## Search over strain along [0001] under uniaxial stress for a target maximum zone-centre phonon frequency without LO shift of SiGe (P-3m1)

Task: find the strain along [0001] under uniaxial stress at which SiGe (P-3m1) has a maximum zone-centre phonon frequency without LO shift of 504.8 cm⁻¹ ± 2.0 cm⁻¹, using PBEsol in GPAW. Only -4.5, -3, -1.5 and 0 % are available as settings for the runs.

Starting point: 0 %, giving 473.3 cm⁻¹. The first run used an end setting of the range and its result was too low, so only settings on one side remain. The next is -1.5 %, which gives 485.8 cm⁻¹. The value moved toward the target without reaching it. Going further, to -4.5 %, gives 506.0 cm⁻¹. That meets the target 504.8 cm⁻¹ within the tolerance. Search complete after three runs.

Table of the runs described above, in the order made:

| strain (%) | max. phonon at Γ, no LO shift (cm⁻¹) |
|---|---|
| 0 | 473.3 |
| -1.5 | 485.8 |
| -4.5 | 506.0 |